# Finding the share of Si replaced by Ge that gives Si (diamond) a set volume per atom

The task: find the share of Si replaced by Ge that gives Si (diamond) a volume per atom of 20.194 Å³, within 0.100 Å³. We calculate with LDA in SIESTA. Our data set gives results at 0, 12.5, 50, 87.5 and 100 % only.

The search starts at 100 %, with a result of 22.777 Å³.

The first run used a setting at one end of the range and gave a value that is too high. Only settings on one side remain. The next run therefore uses 50 %, which gives 21.084 Å³.

Fit a straight line to the last two points. It predicts the target at about 24 %. At 12.5 %, the nearest setting, we obtain 20.167 Å³.

We are within the tolerance now, and the search stops after three runs.